The task is to find the pressure that brings the longitudinal speed of sound of Mo (bcc) to 6.65 km/s, within 0.01 km/s. Calculations with PBEsol in VASP answer it. At present the workflow accepts just the settings 0, 2.5, 5 and 7.5 GPa.

At 0 GPa, the first calculation yields 6.57 km/s. Because the first run starts at the end of the available range and falls short of the target, the search continues only on the remaining side. Setting 2.5 GPa follows and yields 6.65 km/s. This lies within the tolerance, and the search closes after two runs.